# Screening crystals that contain aluminium for a target Young's modulus

Task: among 11 crystals that contain aluminium, find one with a Young's modulus of 29.0 GPa, within 5.0 GPa. Method: PET-OMat-S. Program: UPET 0.3.1. One candidate per run. The candidates and their formation energy, as known from earlier calculations, are as follows.

<table>
<tr><th>candidate</th><th>formation energy (eV/atom)</th></tr>
<tr><td>TiTaAl2 (Pmmm)</td><td>-0.32</td></tr>
<tr><td>Al2GaAs3 (I-4m2)</td><td>-0.43</td></tr>
<tr><td>Zr4Al2CN (P312)</td><td>-0.93</td></tr>
<tr><td>Al3Ga3Bi2SbAs3 (Cm)</td><td>-0.17</td></tr>
<tr><td>Sc2Al4GaBN8 (I-4m2)</td><td>-1.10</td></tr>
<tr><td>Al4Ga3Sb5As2 (R3m)</td><td>-0.17</td></tr>
<tr><td>Al3Cu2Ir (P4/mmm)</td><td>-0.44</td></tr>
<tr><td>AlInP2 (P3m1)</td><td>-0.40</td></tr>
<tr><td>Al8Si5B (R-3m)</td><td>0.26</td></tr>
<tr><td>Ta2NbAl9 (C2/m)</td><td>-0.35</td></tr>
<tr><td>Al2GaIn2As5 (Imm2)</td><td>-0.34</td></tr>
</table>

Among crystals that contain aluminium, a higher formation energy mostly goes with a lower Young's modulus, according to earlier results. We use this to choose the next candidate.

Run 1 is for Zr4Al2CN. It gives 206.9 GPa.

The last result is too high, so the search moves to a higher formation energy. Al8Si5B (0.26 eV/atom) gives 30.2 GPa.

This is the crystal we were looking for. No further candidate is needed.